# Si7Sn (P-43m): adjusting biaxial strain in the (001) plane to reach a wanted maximum zone-centre phonon frequency without LO shift

We want to find the biaxial strain in the (001) plane at which Si7Sn (P-43m) has a maximum zone-centre phonon frequency without LO shift of 480.1 cm⁻¹, within 0.6 cm⁻¹. The runs are done with AM05, using VASP. We should keep in mind that runs can only be made at the following settings: -1, -0.5, 0, +0.5 and +1 %.

We begin at 0 % and obtain 474.3 cm⁻¹.
The value is below the target. With a single point the direction is not yet known, so a second run follows at −1 %. It gives 480.3 cm⁻¹.
The result is close enough to the target of 480.1 cm⁻¹, and no further runs are needed.